The goal is a crystal with a formation energy of -0.520 eV/atom, within 0.030 eV/atom. The candidates are 12 crystals that contain rhenium. We compute them one after another with PBE+D3(BJ) in GPAW. Known values of the volume per atom, from earlier calculations, are listed for each candidate in the table.

| candidate | structure | volume per atom (Å³) |
|---|---|---|
| ReSn3S8 | P-6m2 | 20.622 |
| Re2Mo2SeS7 | P3m1 | 17.216 |
| Ti2ReMoS8 | P3m1 | 17.682 |
| V2ReWS8 | P-6m2 | 16.659 |
| NbReWS6 | Cm | 17.466 |
| ReSnSe4 | P-6m2 | 22.186 |
| ReW3Se6S2 | P3m1 | 18.974 |
| NbReSe3S | P3m1 | 19.526 |
| ReMoSn2S8 | P3m1 | 19.535 |
| ReMo2S6 | Cm | 16.954 |
| ReMoSe4 | Cm | 19.477 |
| ZrReSe4 | P-6m2 | 21.846 |

The choice of candidates follows a trend in earlier results for crystals that contain rhenium. There, a larger volume per atom mostly comes with a higher formation energy. We start with ReMo2S6, which gives -0.815 eV/atom. The result undershoots. A larger volume per atom should help, so we take ReMoSe4 (19.477 Å³). It returns -0.411 eV/atom. The last two results define a straight line. It meets the target at a volume per atom of roughly 18.796 Å³. We take ReW3Se6S2 (18.974 Å³), the nearest candidate left, and obtain -0.539 eV/atom. This crystal is therefore the one sought, and the search ends.